Searching crystals that contain sulfur for a target effective hole mass

Which of 11 crystals that contain sulfur has an effective hole mass of 0.754 mₑ, within 0.020 mₑ? We calculate the effective hole mass for one candidate at a time, using r2SCAN in VASP. We already have the minimum direct gap for each candidate from earlier calculations. Here they are.

\begin{tabular}{lrr}
\hline
candidate & structure & minimum direct gap (eV) \\
\hline
CsLuCdS3 & Cmcm & 3.2 \\
NaAlHg2S4 & I-42m & 1.5 \\
Cd3Se2S & Cmc2\_1 & 1.3 \\
SrSnS3 & P6\_3mc & 0.6 \\
SnS & Pnma & 1.5 \\
NaAgS & I4/mmm & 2.9 \\
Sn6Pb2Te2Se5S & Pm & 1.1 \\
Li2GeS3 & Cmc2\_1 & 3.0 \\
Zr2SN2 & P-3m1 & 2.0 \\
Ge3Sb2Te3S3 & Cm & 0.7 \\
GeSnTeS & R3m & 0.6 \\
\hline
\end{tabular}

Earlier results for crystals that contain sulfur show a trend. Those with a larger minimum direct gap mostly have a larger effective hole mass. I used this to choose the next candidate. Our first candidate is Ge3Sb2Te3S3, with a calculated effective hole mass of 0.159 mₑ. The result is below the target. The next candidate should have a larger minimum direct gap. We choose Li2GeS3, at 3.0 eV. It gives 0.722 mₑ. We draw a straight line through the last two results. It meets the target at a minimum direct gap of about 3.1 eV. The nearest remaining crystal is CsLuCdS3 (3.2 eV). Its result is 0.763 mₑ. The value is close enough to 0.754 mₑ. This crystal is the answer.